Finding a crystal with the wanted maximum zone-centre phonon frequency without LO shift among crystals of the WC type

Using SevenNet-l3i5 in SevenNet 0.13.0, we go through 9 crystals of the WC type one at a time, looking for a maximum zone-centre phonon frequency without LO shift of 367.01 cm⁻¹ within 10.00 cm⁻¹. We start from the known mean atomic mass of each candidate:

| candidate | mean atomic mass (u) |
|---|---|
| AlRu | 64.0 |
| CoRh | 80.9 |
| FeCo | 57.4 |
| CuRu | 82.3 |
| WN | 98.9 |
| TaN | 97.5 |
| LiRh | 54.9 |
| NbC | 52.5 |
| IrRu | 146.6 |

We can use a trend from earlier results. For crystals of the WC type, the maximum zone-centre phonon frequency without LO shift is mostly lower where the mean atomic mass is higher. The first candidate, CuRu, comes out at 201.18 cm⁻¹. That is too low, so next we take a crystal with a lower mean atomic mass: NbC, whose mean atomic mass is 52.5 u. It gives 459.45 cm⁻¹. By a linear estimate, the target should sit at a mean atomic mass near 63.2 u. So we try AlRu, whose mean atomic mass of 64.0 u is closest, and obtain 369.15 cm⁻¹. Close enough to 367.01 cm⁻¹. This crystal is the one we were after.